At which biaxial strain in the (001) plane does the mean nearest-neighbour distance of Si (diamond) come to 2.315 Å, within 0.002 Å? Calculations with LDA, carried out in CP2K 2026.2, are used to answer this. The settings for which runs can be made are limited to -2, -1, 0, +1 and +2 %. Values between or beyond these cannot be calculated.

A first run is made at 0 %. It gives 2.334 Å. The current value is too high. It is known that stretching a crystal usually moves its atoms apart, so the search continues with -2 %, which yields 2.315 Å. The result agrees with the target of 2.315 Å within the tolerance, so the search is complete after two runs.